# Matching a set mean nearest-neighbour distance across crystals of space group R3m

Among 13 crystals of space group R3m, one with a mean nearest-neighbour distance of 2.15 Å is sought. The tolerance is 0.02 Å. Calculations run one by one with SevenNet 0.13.0 and SevenNet-0+D3(BJ).

The following table lists each candidate with its mean atomic mass.

<table>
<tr><th>candidate</th><th>mean atomic mass (u)</th></tr>
<tr><td>Bi2Sb2Te3S3</td><td>114.05</td></tr>
<tr><td>GaInTeSe</td><td>97.78</td></tr>
<tr><td>Al4TeSeS2</td><td>47.33</td></tr>
<tr><td>Ga4TeSeS2</td><td>68.70</td></tr>
<tr><td>WTeS</td><td>114.50</td></tr>
<tr><td>MgCdS2</td><td>50.21</td></tr>
<tr><td>CaHfO2F2</td><td>48.09</td></tr>
<tr><td>In4TeSeS2</td><td>91.25</td></tr>
<tr><td>GaSe</td><td>74.35</td></tr>
<tr><td>NaAsNF</td><td>32.73</td></tr>
<tr><td>MnCdS2</td><td>57.87</td></tr>
<tr><td>MnCdSe2</td><td>81.32</td></tr>
<tr><td>ZnGeN2</td><td>41.51</td></tr>
</table>

The choice of candidate follows a rule for crystals of space group R3m. In earlier results, a higher mean atomic mass mostly came with a larger mean nearest-neighbour distance. Candidate one is MgCdS2. The calculated value is 2.46 Å. The value is too high. The search moves to a lower mean atomic mass. For NaAsNF, with 32.73 u, the result is 2.07 Å. The linear estimate from the last two results is a mean atomic mass of roughly 36.32 u. ZnGeN2, with 41.51 u, is the closest of those left, and its result is 1.88 Å. The result for ZnGeN2 moved away from the target. This runs against the rule of thumb. So the mean atomic mass is not all that counts. The search goes on. A result that is too low calls for a higher mean atomic mass. The candidate CaHfO2F2 has 48.09 u. It yields 2.15 Å. This is the crystal sought. The search stops after four runs.